Which of 12 crystals that contain tungsten has a density of states near the Fermi level of 0.39 states/eV per atom, within 0.04 states/eV per atom? Density of states near the Fermi level is calculated one candidate at a time with BLYP in SIESTA. Relaxation of the structures was done earlier, with r2SCAN.

Known mean atomic mass of the candidates:

\begin{tabular}{lrr}
\hline
candidate & structure & mean atomic mass (u) \\
\hline
TaW2MoC4 & Amm2 & 86.58 \\
AlRu2W & Heusler & 103.24 \\
TiWGe & C2/m & 101.45 \\
IrRu5WMo & Amm2 & 122.17 \\
WMoC2 & P-6m2 & 75.95 \\
Ni5IrWMo & Amm2 & 95.68 \\
Ta5W & Cmmm & 181.43 \\
TiWSi2 & Pmc2\_1 & 71.97 \\
NbW2CN2 & Amm2 & 83.44 \\
WN & wurtzite & 98.92 \\
Ta2W2Mo3 & C2/m & 145.35 \\
TiW2CN2 & Amm2 & 75.93 \\
\hline
\end{tabular}

The choice is guided by earlier results for crystals that contain tungsten: where the mean atomic mass is higher, the density of states near the Fermi level is mostly higher.

WMoC2 first: 0.19 states/eV per atom. The result is too low, so Ni5IrWMo follows, its mean atomic mass higher at 95.68 u. Result 0.79 states/eV per atom. By a straight line through the last two points, the target lies near 82.53 u in mean atomic mass. NbW2CN2 (83.44 u) is nearest and gives 0.34 states/eV per atom. Linear estimate from the last two results: mean atomic mass about 84.80 u. Closest remaining is TaW2MoC4, at 86.58 u, giving 0.38 states/eV per atom. Done: TaW2MoC4 gives 0.38 states/eV per atom, in four runs.